Which of 10 crystals that contain magnesium has a formation energy of -1.11 eV/atom, within 0.10 eV/atom? I calculated the formation energy for one candidate at a time, using SevenNet-l3i5 in SevenNet 0.13.0. Below is the volume per atom of each candidate, taken from earlier calculations.

| candidate | volume per atom (Å³) |
|---|---|
| Mg2TeSe (P4/nmm) | 23.815 |
| Mg2SiGeN4 (Pc) | 11.479 |
| MgCd2O3 (Cm) | 15.335 |
| MgAl4SnO8 (C2/m) | 10.793 |
| Mg3Zn2S5 (I4/mmm) | 17.494 |
| Na2Mg2SiSe (Pmm2) | 27.054 |
| MgRhP2 (R3m) | 20.675 |
| Ca2Mg2OF6 (Pmmn) | 12.912 |
| SrMgF4 (Cmc2_1) | 13.952 |
| MgZnCd4N4 (P4/nmm) | 15.483 |

In earlier results for crystals that contain magnesium, the formation energy was mostly higher where the volume per atom was larger. I took this as the guide for the search.

The first candidate is Ca2Mg2OF6, with a formation energy of -3.52 eV/atom.

That is too low, so the next candidate has a larger volume per atom: MgRhP2, at 20.675 Å³. It gives -0.18 eV/atom.

The last two results give a linear estimate of about 18.513 Å³ for the volume per atom. Among the remaining candidates, Mg3Zn2S5 is nearest at 17.494 Å³. It gives -1.05 eV/atom.

That meets the target of -1.11 eV/atom, and the search stops after three runs.